For SiO2 (rutile), the aim is to find the strain along [100] under uniaxial stress at which the isotopically pure lattice thermal conductivity at 300 K comes to 104.29 W/(m K) within 0.40 W/(m K). Calculations with PET-OMAD-S+D3(BJ), carried out in UPET 0.3.1, settle the matter. It should be kept in mind that the available settings are restricted to -3, -2, -1 and 0 %, and no calculation can be performed between or beyond them.

A first calculation at 0 % yields 95.44 W/(m K).

Since the first run used a boundary setting and fell short of the target, there was no choice about the direction in which to proceed. The following run, with -2 %, gave 102.70 W/(m K).

This is closer, though not yet close enough, so we continue in the same direction to -3 %, where the result is 104.25 W/(m K).

The result falls within the tolerance of the target, and the search is complete after three runs.